Finding the biaxial strain in the (100) plane that gives CaTa2O6 (P4_2/mnm) a target mean nearest-neighbour distance

The question is which biaxial strain in the (100) plane brings the mean nearest-neighbour distance of CaTa2O6 (P4_2/mnm) to 2.039 Å within 0.001 Å. I calculate this with CHGNet 0.3.0 in the chgnet package. The available settings are 0, +0.8, +1.6 and +2.4 %, and I have no runs between them.

The first run, at 0 %, gives 2.034 Å. The last result was too low. Since stretching a crystal usually moves its atoms apart, the target lies toward +1.6 %, and that run gave 2.042 Å. The last two runs, joined by a straight line, point to about +1.00 %. I take +0.8 % as the nearest setting and obtain 2.038 Å. It meets the target of 2.039 Å within the tolerance, so I made no further runs.